This search covers 12 crystals of two elements. The target is an elastic constant C11 of 490.40 GPa, within 9.00 GPa, and each candidate gets its own WC run in SIESTA.

The table lists the mean nearest-neighbour distance of each candidate from earlier calculations.

```
candidate    structure  mean nearest-neighbour distance (Å)
VZn3        Cu3Au type                               2.6522
SiC             P6_3mc                               1.8952
NiO          rock salt                               2.0703
MgPd            P4/mmm                               2.7363
ZnTe       zinc blende                               2.6545
Si3Bi4           P-43m                               2.7356
GeS2            P3_121                               2.2692
BAs        zinc blende                               2.0835
CdTe       zinc blende                               2.8166
In2S3             R-3c                               2.5717
Ti3Cu            Pm-3n                               2.5410
MgZn            P4/mmm                               2.8124
```

Earlier results for crystals of two elements show that a larger mean nearest-neighbour distance mostly goes with a lower elastic constant C11. This guides the choice.

We start with BAs, which gives 250.57 GPa. That falls short. A smaller mean nearest-neighbour distance should help, so we take SiC with 1.8952 Å. It yields 494.49 GPa. This crystal is the one we were looking for.